The task is to find, among 11 crystals of two elements, a crystal with an elastic constant C11 of 345.3 GPa, within 10.0 GPa. Candidates are calculated one after another with PBEsol in the unnamed code.

The following table gives the mean nearest-neighbour distance of the candidates, as obtained in earlier calculations.

```
candidate   structure  mean nearest-neighbour distance (Å)
Pd5Pt3           R-3m                                 2.75
LuB2           P6/mmm                                 2.10
Ga2Au       CdI2 type                                 2.67
TaSi2          P6_422                                 2.56
Mg3Cd      Cu3Au type                                 3.11
LaP         rock salt                                 2.99
ScAl        CsCl type                                 2.90
Sc2O3           P-3m1                                 2.09
V3Mo5           Im-3m                                 2.65
LaAg2          P6/mmm                                 2.93
ZrO2             I4/m                                 1.99
```

Since earlier results for crystals of two elements show that a larger mean nearest-neighbour distance mostly comes with a lower elastic constant C11, the candidates are chosen with this in mind.

The calculation for TaSi2, the first candidate, yields 384.1 GPa. Too high. We move to a larger mean nearest-neighbour distance and take V3Mo5, whose mean nearest-neighbour distance is 2.65 Å. The result is 446.6 GPa. For V3Mo5, the value moved away from the target, contrary to the rule of thumb. Evidently the mean nearest-neighbour distance does not decide the outcome alone, and the search goes on. Since the value lies above the target, ScAl follows, with its larger mean nearest-neighbour distance of 2.90 Å. It yields 98.0 GPa. According to a straight line through the last two points, the target lies at a mean nearest-neighbour distance of about 2.72 Å. The remaining candidate closest to this is Pd5Pt3 (2.75 Å), giving 347.8 GPa. This crystal is therefore the one that was sought, and the search ends here.